The question is which of 13 crystals with the rock-salt structure has a Fermi velocity of 7.42 ×10⁵ m/s, within 0.30 ×10⁵ m/s. The Fermi velocity is calculated with PBE in VASP 6.6.1, one candidate at a time. Before these calculations, each structure was relaxed with PBEsol.

The mean atomic mass of every candidate is already known and is listed below.

```
candidate,mean atomic mass (u)
NbC,52.5
ZrC,51.6
ScBi,127.0
SiC,20.0
InTe,121.2
ScSb,83.4
ZrN,52.6
TaC,96.5
TiN,30.9
FeO,35.9
AlAs,51.0
ZrGe,81.9
NaS,27.5
```

For crystals with the rock-salt structure, earlier calculations indicate that where the mean atomic mass is higher, the Fermi velocity is mostly higher as well. This trend steers the search. The search opens with ZrN, for which the result is 10.32 ×10⁵ m/s. To bring the result down, a crystal with a lower mean atomic mass is needed, and SiC, with a mean atomic mass of 20.0 u, gives 4.61 ×10⁵ m/s. Following a straight line through the last two results, the target should lie at a mean atomic mass of about 36.0 u. The nearest candidate still available is FeO, with 35.9 u, and it gives 3.12 ×10⁵ m/s. The result for FeO moved away from the target, against the rule of thumb, so the mean atomic mass is clearly not all that counts. The search continues nonetheless. As the result is too low, the search moves to a higher mean atomic mass and takes NbC (52.5 u), which comes out at 8.10 ×10⁵ m/s. The last two results, taken on a straight line, point to a mean atomic mass of about 50.2 u, so AlAs is chosen, whose mean atomic mass of 51.0 u is closest among those left. It gives 7.53 ×10⁵ m/s. This result lies within the tolerance, and the crystal is the one sought.